Goal: find a crystal among 10 crystals of three elements with a minimum direct gap of 6.152 eV ± 0.200 eV. Each candidate gets its own PW91 run in VASP. Structures: relaxed earlier with PBEsol, then used as they were.

The candidates, with their mean atomic mass, which is known already:

```
candidate           mean atomic mass (u)
Ge2N2O (Cmc2_1)                       38
NbVO5 (Cm)                            32
LiTaO3 (R3c)                          47
TiSi2O6 (C222)                        22
ZrSiO4 (F-43m)                        31
Zr3HfO8 (R-3m)                        48
Li8HfO6 (R-3)                         22
Si2CO6 (C222)                         18
Zn4SiS6 (Cc)                          44
CaIn2P2 (P6_3/mmc)                    66
```

Earlier results for crystals of three elements show that those with a higher mean atomic mass mostly have a smaller minimum direct gap. That guides which candidate to try.

Candidate 1 is CaIn2P2, with a minimum direct gap of 0.702 eV. That's too low, so next is a crystal with a lower mean atomic mass: TiSi2O6, at 22 u. It gives 4.258 eV. The result is below the target, so the next candidate should have a lower mean atomic mass. Si2CO6 has 18 u and comes out at 6.186 eV. This result fits, so this crystal is the answer and the search ends.